### Searching crystals of space group R-3 that contain oxygen for a given minimum direct gap

We search 10 crystals of space group R-3 that contain oxygen for a minimum direct gap of 4.8 eV, allowing 0.1 eV. The candidates are calculated one after another with mBJ, using VASP. The structures used here come from an earlier relaxation with PBE. For all candidates, the mean atomic mass is known in advance:

```
candidate   mean atomic mass (u)
ZnSnO3                        46
Li16Ta2N8O                    22
La2SnPbO6                     70
Li16Nb2N8O                    16
Na2TaNbO6                     42
CdSnO3                        56
KSbO3                         42
MgSiO3                        20
CaTiO3                        27
MgSnB2O6                      26
```

For crystals of space group R-3 that contain oxygen, earlier results show that mean atomic mass and minimum direct gap mostly move in opposite directions: a higher mean atomic mass usually means a smaller minimum direct gap. The choice follows from this.

The search starts with Na2TaNbO6, which gives 3.3 eV. The result is below the target. We therefore turn to a crystal with a lower mean atomic mass, namely Li16Ta2N8O (22 u), and obtain 4.7 eV. Its value matches the target of 4.8 eV within the tolerance, and the search stops after two runs.